At what biaxial strain in the (001) plane does the volume per atom of AlIn2Sb2N (I-4m2) come to 25.323 Å³, within 0.020 Å³? To find out, calculations were run with PBEsol in VASP 6.6.1. Calculations are available only at the settings -3, -2, -1 and 0 %.

The initial run is made at 0 % and gives 25.418 Å³. It is established that stretching a crystal usually gives it more volume. Since the value so far is too high, the search moved to -1 %, where the calculation gave 25.334 Å³. At -1 %, the value of 25.334 Å³ lies within the tolerance, so -1 % is the answer. In total, two runs were needed.